The pressure is sought at which the band gap of LaAsO4 (I4_1/amd) reaches 4.06 eV, within 0.02 eV. This is answered by calculations with LDA in VASP 6.6.1. No settings other than 0, 4, 8, 12 and 16 GPa can be used for the runs.

First, 0 GPa is tried. It gives 3.95 eV.

Too low a value was returned by the first run. That run had been made at an extreme setting. For this reason the remaining candidates all lie on one side, and 4 GPa is taken next. The result is 4.07 eV. The result is close enough to 4.06 eV, and the search is complete.